Tuning the volume per atom of YS (rock salt) by share of S replaced by Se

For YS (rock salt), I need the share of S replaced by Se that brings the volume per atom to 21.546 Å³, within 0.100 Å³. The runs use LDA in VASP 6.6.1. My choice is limited to 0, 25, 50, 75 and 100 %.

The first run, at 50 %, gives 21.246 Å³. Too low, direction unknown. I try 75 % and get 21.890 Å³. I found no setting within the tolerance. Between the neighbours 50 % and 75 % the result passes 21.546 Å³, at about 62 % if I draw a straight line. The nearer of the two is 50 %, with 21.246 Å³.